## Matching a target mean nearest-neighbour distance within crystals that contain silicon

Find one of 11 crystals that contain silicon whose mean nearest-neighbour distance is 1.62 Å, within 0.04 Å. You compute the candidates one after another using PET-MAD-S 1.6 in UPET.

The mean atomic mass is known for all candidates and appears in the following table.

| candidate | structure | mean atomic mass (u) |
|---|---|---|
| NaLaSi4 | Pmmm | 46 |
| Si7Ge2Sn7 | P3m1 | 73 |
| Si3GeO8 | C2 | 24 |
| Ti3AlSi | Pm-3m | 40 |
| Ag6SiSb | Pmm2 | 100 |
| ZrTiVSi3 | Amm2 | 46 |
| Nb3WSi2 | C2 | 86 |
| W3MoSi8 | C2/m | 73 |
| Ba3Si6N2O12 | P-3 | 35 |
| Zr3HfSi8 | P-1 | 56 |
| SiPb3 | R3m | 162 |

Earlier results for crystals that contain silicon show that a higher mean atomic mass mostly goes with a larger mean nearest-neighbour distance. We use this to choose the next candidate.

1. For Ag6SiSb, the first candidate, you obtain 2.85 Å.
2. The value is too high. Next is Si3GeO8, whose mean atomic mass of 24 u is lower, and the result is 1.63 Å.

The value is close enough to 1.62 Å, so this crystal is the answer.